# Pressure and the Drude plasma energy of V (bcc)

The aim was to find the pressure at which the Drude plasma energy of V (bcc) reached 8.56 eV, within 0.04 eV. Each run was a PW91 calculation in Elk. The structures used here had first been relaxed with PBE. Only 0, 5, 10 and 20 GPa were available as settings for the runs.

The first calculation was done at 5 GPa and gave 8.34 eV.
The value fell short of the target, and one run alone gave no direction. A run at 10 GPa followed and gave 8.55 eV.
Since this lay within the tolerance, the search was complete.